A band gap of 5.29 eV, to within 0.20 eV, is sought among 12 crystals that contain magnesium. Each candidate in turn is calculated with HSE06 in VASP 6.6.1. The structures used had previously been relaxed with r2SCAN. The table below gives the known mean atomic mass of each candidate.

| candidate | structure | mean atomic mass (u) |
|---|---|---|
| MgSb2O6 | P4_2/mnm | 40.42 |
| CaMgO2 | Pmmn | 24.10 |
| MgSe2 | R-3m | 60.75 |
| MgZn7Se2S6 | P3m1 | 52.02 |
| MgCdTe2 | P3m1 | 97.98 |
| Mg3ZnW4N8 | C2/m | 61.61 |
| MgHg4Te5 | I-4m2 | 146.47 |
| Mg3CdSeS3 | Amm2 | 45.06 |
| MgCd2Se2S | P3m1 | 73.19 |
| Mg4Zn2CoNiF16 | P-1 | 27.07 |
| MgCdSnS3 | P3m1 | 58.60 |
| Mg3NiO4 | Pm-3m | 24.45 |

Previous work on crystals that contain magnesium shows that a higher mean atomic mass usually goes with a smaller band gap. Within crystals that contain magnesium, this serves as a guide when choosing which candidate to calculate.

The search starts with CaMgO2, which gives 5.91 eV. Since the result exceeds the target, MgSb2O6 is chosen next for its higher mean atomic mass of 40.42 u. Its value is 3.14 eV. A straight line through the last two results puts the target at a mean atomic mass of about 27.75 u. Of the candidates left, Mg4Zn2CoNiF16 comes closest (27.07 u), and it gives 5.29 eV. Being within the tolerance, this crystal satisfies the search, and no further candidates are examined.